Calculations with PBE in the unnamed code are used to find the biaxial strain in the (0001) plane at which the strain normal to the plane of Ga5InN6 (P3m1) equals 0.27 % within 0.05 %. The available settings are -1, -0.5, +0.5 and +1 %. No other setting can be run.

Starting at +0.5 %, the result is -0.24 %.

It is known that a crystal that is stretched in a plane usually gets thinner across it. Because the current value is too low, the next run used -0.5 % and obtained 0.24 %.

That result is within the tolerance, and the search stops after two runs.